Finding the pressure that gives H2C5S2BrN2 (P2_1/c) a desired minimum direct gap

Suppose we need the minimum direct gap of H2C5S2BrN2 (P2_1/c) to be 2.58 eV, within 0.02 eV. Calculations with DD-RSH-CAM in VASP tell us which pressure achieves this. All structures were first relaxed with r2SCAN+D3(BJ) and then used as they were. Calculations are available only at the following settings: 0, 1, 2, 3 and 4 GPa.

At 0 GPa, the first run gives 2.83 eV. Starting at the limit of the range, the first run gave too high a value. The remaining settings all lie on one side of it. Of these, 1 GPa comes next. Its run gives 2.71 eV. The last two runs, joined by a straight line, suggest about 2.1 GPa. We therefore try 2 GPa, the nearest available setting, which gives 2.62 eV. That moved in the right direction without reaching the target. A run further on, at 3 GPa, gives 2.57 eV. That is close enough to the target of 2.58 eV, and the search stops.